This record covers a search among 13 crystals of space group Pmm2 for a minimum optical phonon frequency of 69 cm⁻¹ within 2 cm⁻¹. The minimum optical phonon frequency of each candidate was calculated individually, using MACE-MPA-0 in MACE.

Earlier calculations had given the following values of bulk modulus for the candidates.

\begin{tabular}{lr}
\hline
candidate & bulk modulus (GPa) \\
\hline
Ti2PdPt & 167.5 \\
MgZn2HgSe4 & 48.4 \\
Ti2Al3Rh & 138.1 \\
Ta2WMoP4 & 219.3 \\
SiGe2Pb & 49.1 \\
ZrTi2VSi8 & 131.9 \\
Nb2WMo & 259.2 \\
Al4Ni2CuIr & 181.2 \\
Cu12Sn3Sb & 103.8 \\
Al2GaBSb4 & 57.5 \\
CsYSO & 38.6 \\
SrCaPI & 29.9 \\
MnFeCo2Ni4 & 181.9 \\
\hline
\end{tabular}

Previous results for crystals of space group Pmm2 had shown that a higher bulk modulus was mostly accompanied by a higher minimum optical phonon frequency, and the next pick was based on this. The first candidate was Cu12Sn3Sb, with a minimum optical phonon frequency of 48 cm⁻¹. Since the value fell short of the target, Ti2PdPt was chosen for its higher bulk modulus of 167.5 GPa. The result was 74 cm⁻¹. A linear estimate from the last two results placed the target near a bulk modulus of 155.2 GPa. The closest remaining candidate, Ti2Al3Rh at 138.1 GPa, returned 69 cm⁻¹. The requirement was met, and no further crystals were examined.